### Screening crystals that contain gallium by band gap

This search goes through 9 crystals that contain gallium looking for a band gap of 1.095 eV (tolerance 0.070 eV). Each candidate is calculated on its own, using PBE+D3 in CP2K 2026.2. The structures used here were relaxed with PBEsol first. For guidance, the mean atomic mass of each candidate, already known:

| candidate | structure | mean atomic mass (u) |
|---|---|---|
| AlGaAg2Se2S2 | P-4 | 66.8 |
| GaInO3 | R-3 | 46.5 |
| AlGaSbAs | P3m1 | 73.3 |
| Al2Ga2B3As7 | I-4m2 | 53.6 |
| GaInSbN | Pmn2_1 | 80.1 |
| AlGaIn2O6 | P-3m1 | 42.2 |
| Ga2Ag3Au3 | P-6m2 | 131.7 |
| Al6GaInAs8 | Imm2 | 59.1 |
| AlGaAsN | R3m | 46.4 |

Earlier work on crystals that contain gallium suggests a rule of thumb: where the mean atomic mass is higher, the band gap is mostly smaller. We follow it here.

Starting with AlGaIn2O6: 1.710 eV. Too high, so we chose AlGaAg2Se2S2, with a higher mean atomic mass of 66.8 u. It gives 1.109 eV. This one fits 1.095 eV within the tolerance, so the search ends here after two runs.